Using rSCAN in GPAW, I calculate the band gap of one candidate at a time, looking among 8 crystals of space group I-42d for a value of 1.59 eV within 0.08 eV. All calculations start from structures relaxed with PBE.

The table shows the mean atomic mass, which is known for all candidates.

```
candidate  mean atomic mass (u)
AgGaS2                       60
AlAgS2                       50
GaCuSe2                      73
AlCuS2                       39
YCuS2                        54
AuBS2                        68
AgBS2                        46
CuInS2                       61
```

I rely on a trend from earlier results for crystals of space group I-42d: those whose mean atomic mass is higher mostly have a band gap that is smaller.

I start with AgBS2, which gives 2.37 eV. The result is above the target. Next is YCuS2, whose mean atomic mass is higher at 54 u. It gives 1.56 eV. It matches the target of 1.59 eV, and I stop after two runs.